Out of 13 crystals that contain germanium, the goal is one with a Debye temperature of 544 K, within 10 K. Candidates are calculated one after another with PET-MAD-S 1.6 in UPET 0.3.1.

The table below gives the known mean atomic mass of each candidate.

```
candidate          mean atomic mass (u)
HfSi4GeN8 (I-4)                   33.97
NbWSi2Ge2 (P4mm)                  79.70
Si3Ge2C (Cmc2_1)                  40.25
Mg2GeSnP4 (I-4)                   45.48
HfPdGe2 (P4/mmm)                 107.54
Cu2GeSe2S (Imm2)                  64.95
TiMoSi2Ge2 (F222)                 57.54
Ge2PbSe3 (P-3m1)                  98.23
Si7Ge (P-43m)                     33.65
TiNbGe4 (F222)                    71.88
Si7Ge4Sn (Cm)                     50.49
Hf3TaSi3Ge (Pm)                  109.16
TaNbSiGe (Pmmm)                   93.64
```

Earlier results for crystals that contain germanium show that those with a higher mean atomic mass mostly have a lower Debye temperature. That is a useful guide when choosing the next candidate. Starting with TaNbSiGe, the result is 336 K. That is too low, so the next candidate should have a lower mean atomic mass: Mg2GeSnP4, with 45.48 u. It gives 351 K. We are below the target, so I chose Si7Ge, which has a lower mean atomic mass (33.65 u). The calculation gives 537 K. So this crystal is the one, found after three runs.